We now seek, among 9 crystals that contain carbon, a crystal with a mean nearest-neighbour distance of 2.5603 Å, allowing 0.0200 Å. The mean nearest-neighbour distance is obtained with PBE in VASP 6.6.1 for one candidate after another.

For every candidate the mean atomic mass is already known, and the table below lists it.

```
candidate            mean atomic mass (u)
V2WC3 (I4/mmm)                      53.63
Ta2Nb4C3N3 (Pc)                     67.63
WMoC2 (Pmm2)                        75.95
Sr3Hf3Al2C2 (P-4m2)                 87.63
Ag4SiCO6 (C2)                       47.30
Nb4ZnPbC2 (P-6m2)                   83.53
LuCoC2 (Amm2)                       64.48
Zr2HfCN2 (I4/mmm)                   66.83
TiTaCN (R3m)                        63.71
```

For crystals that contain carbon, previous results indicate that the mean atomic mass and the mean nearest-neighbour distance tend to rise together, those with a higher mean atomic mass mostly having a larger mean nearest-neighbour distance. We use this to pick candidates. Starting with Ta2Nb4C3N3, we find a mean nearest-neighbour distance of 2.2395 Å. The value falls short, so we pick Nb4ZnPbC2, whose mean atomic mass is higher at 83.53 u. It yields 2.3879 Å. Since the value is too low, the next candidate is Sr3Hf3Al2C2, with a higher mean atomic mass of 87.63 u. Its result is 2.5541 Å. Since the result is within the tolerance, the search has found its crystal.